**Screening crystals of space group C2/m that contain sulfur for a target Young's modulus**

Among 12 crystals of space group C2/m that contain sulfur, the aim is a Young's modulus of 69.58 GPa (tolerance 1.00 GPa). Candidates are calculated one by one using PET-MAD-S 1.6+D3(BJ) in UPET 0.3.1. The table lists the formation energy for every candidate, taken from previous calculations.

```
candidate    formation energy (eV/atom)
Ga3Te2S                         -0.5327
HfPtS4                          -1.1199
ZrHfSn2S8                       -1.2131
Nb2Sn3S10                       -0.8167
Li2ScBiS4                       -1.5306
ZrSn3Se2S6                      -0.8403
Bi4Te2Se3S                      -0.4176
Li2InBiS4                       -1.0673
Li2LaBiS4                       -1.5718
NaIn2AgS4                       -0.8743
TiSn4S10                        -0.7828
Bi6Te3Se4S2                     -0.3664
```

For crystals of space group C2/m that contain sulfur, a lower Young's modulus has mostly been found together with a higher formation energy, and the selection relies on this.

First, TiSn4S10 is calculated, yielding 56.21 GPa.

This is too low, so a crystal with a lower formation energy follows: HfPtS4, with -1.1199 eV/atom. It gives 62.09 GPa.

From a straight line through the latest two points, the target corresponds to a formation energy of about -1.5493 eV/atom. We calculate Li2ScBiS4 (-1.5306 eV/atom), the closest match, and obtain 82.17 GPa.

A straight line through the last two results puts the target at a formation energy of about -1.2731 eV/atom. Of the remaining candidates, ZrHfSn2S8 comes nearest (-1.2131 eV/atom) and gives 69.32 GPa.

After four runs, this crystal is identified as the one sought.